Picking a crystal by its formation energy from crystals of space group F-43m

The goal is a formation energy of -1.553 eV/atom, to within 0.080 eV/atom, among 10 crystals of space group F-43m. Candidates are calculated one after another with PBEsol in GPAW 26.7.0.

The mean nearest-neighbour distance of each candidate is known from earlier calculations:

| candidate | mean nearest-neighbour distance (Å) |
|---|---|
| InBSeF4 | 1.8583 |
| Li2AlAg | 2.7051 |
| Cd2AgSn | 3.0257 |
| CrCdFeCo | 2.6063 |
| LiCuRhBi | 2.7381 |
| BaSrSnPbO6 | 2.2310 |
| ZrInFeCo | 2.6723 |
| NbMnAlCo | 2.5496 |
| SrSeO4 | 1.8934 |
| MgGaAgPt | 2.7446 |

In earlier results for crystals of space group F-43m, mean nearest-neighbour distances and formation energies mostly rise together: a larger mean nearest-neighbour distance, a higher formation energy. The selection follows this trend. ZrInFeCo comes first and gives -0.221 eV/atom. The value exceeds the target, so the next candidate has a smaller mean nearest-neighbour distance. BaSrSnPbO6, at 2.2310 Å, gives -2.002 eV/atom. The value falls short of the target, so the next candidate has a larger mean nearest-neighbour distance. NbMnAlCo, at 2.5496 Å, gives -0.357 eV/atom. No crystal was found. Judging by the results and the search rule, the mean nearest-neighbour distance should lie between 2.2310 Å and 2.5496 Å, yet every remaining candidate falls outside this interval. Closest was BaSrSnPbO6, with -2.002 eV/atom.